**Pressure as a control on the bulk modulus of LiI (rock salt)**

The target is a bulk modulus of 29 GPa for LiI (rock salt), within 1 GPa. We calculate with PET-OMAD-S in UPET to locate the pressure that gives it. Runs are available at 0, 1.5, 3 and 6 GPa and at no other setting.

At 3 GPa, the first calculation yields 35 GPa. Too high so far. Lacking a direction from a single run, we calculate at 1.5 GPa and obtain 28 GPa.

This falls inside the tolerance, and no further run is needed. Interpolation between the calculated points gives about 1.71 GPa for exactly 29 GPa.